## Finding the biaxial strain in the (11-20) plane that gives ZnSnO3 (R3c) a chosen effective hole mass

At what biaxial strain in the (11-20) plane does ZnSnO3 (R3c) reach an effective hole mass of 2.22 mₑ, to within 0.02 mₑ? Calculations with r2SCAN in VASP 6.6.1 answer this. Only the settings -0.75, 0, +0.75 and +1.5 % are available for runs.

At -0.75 %, the first value obtained is 2.41 mₑ. The first run used the setting at one end of the range, and its value came out too high. That leaves only the settings on one side, so +0.75 % is tried next. It gives 2.27 mₑ. A linear estimate from the last two runs gives about +1.29 %. The nearest setting we can use is +1.5 %, and it yields 2.15 mₑ. The search ends without a match. +0.75 % and +1.5 % are adjacent settings whose results bracket 2.22 mₑ, yet both fall outside the tolerance. +0.75 % comes closest, giving 2.27 mₑ. Interpolating linearly between them puts the target at roughly +1.06 %.